**Which of the films with (111) faces comes closest to a target ionisation energy**

Here the task is to pick, out of 12 films with (111) faces, one whose ionisation energy is 7.158 eV, within 0.100 eV. Each candidate is run separately with HSE06@PBE in GPAW. For the structures themselves, a prior relaxation with PBEsol was used.

The table below lists the band gap of each candidate, as known from earlier calculations.

| candidate | crystal structure | film | band gap (eV) |
|---|---|---|---|
| Li2O(111) | antifluorite | 13.2 Å | 4.32 |
| Cs2TeI6(111) | Fm-3m | 20.1 Å | 1.89 |
| Cs2HfCl6(111) | Fm-3m | 17.8 Å | 5.82 |
| Li2S(111) | antifluorite | 9.9 Å | 4.39 |
| SrF2(111) | fluorite | 10.0 Å | 8.45 |
| CaICl(111) | – | 8 Å, I at the surface | 5.59 |
| SnF2(111) | fluorite | 13.4 Å | 4.56 |
| Cs2SnCl6(111) | Fm-3m | 6.0 Å | 4.35 |
| CaCl2(111) | – | 8 Å, Cl at the surface | 6.57 |
| Si4H(111) | – | 13 Å, H-capped, H at the surface | 1.60 |
| Si4F(111) | – | 13 Å, H-capped, F at the surface | 1.47 |
| Cs2TeCl6(111) | Fm-3m | 12.1 Å | 3.50 |

Among films with (111) faces, a larger band gap mostly goes with a higher ionisation energy, at least in earlier results. That is a useful guide here.

1. First up is Li2O(111), which gives 5.213 eV.
2. Since the result is below the target, I picked CaCl2(111), with a larger band gap of 6.57 eV, and got 8.306 eV.
3. A straight line through the last two results puts the target at a band gap of about 5.73 eV. Of those left, Cs2HfCl6(111) comes nearest (5.82 eV), and it gives 7.786 eV.
4. Drawing a straight line through the last two points, the target sits near a band gap of 4.91 eV. The closest remaining candidate is SnF2(111) at 4.56 eV, which gives 6.282 eV.
5. From a linear estimate, the target should be near a band gap of 5.29 eV. Among the remaining crystals, CaICl(111) (5.59 eV) is closest and gives 7.744 eV.

Unfortunately the search came up empty. What I have so far, combined with the rule used to pick candidates, says the wanted band gap lies between 4.56 eV and 5.59 eV. None of the untried candidates falls in that range. Closest was CaICl(111), at 7.744 eV.